Task: find the share of Ti replaced by Ta that brings the density of Ti2Si3Ge (C2) to 5.31 g/cm³. The result may deviate by 0.20 g/cm³. We compute with PET-OMat-S in UPET 0.3.1. The search is limited to the settings 0, 25, 50, 75 and 100 %.

The search begins at 25 %. This gives 5.98 g/cm³.

The value lies above the target. The direction is not yet known. So we try 75 %, which gives 8.33 g/cm³.

From the last two runs, a straight line gives about 11 %. We take 0 %, the nearest setting. It returns 4.77 g/cm³.

The settings 0 % and 25 % are neighbours. The target 5.31 g/cm³ lies between their results. Neither result is within the tolerance. The closest is 0 %, with 4.77 g/cm³. A straight line between the two results reaches the target at about 11 %.

The next table gives each run from this solution in sequence.

| share replaced (%) | density (g/cm³) |
|---|---|
| 25 | 5.98 |
| 75 | 8.33 |
| 0 | 4.77 |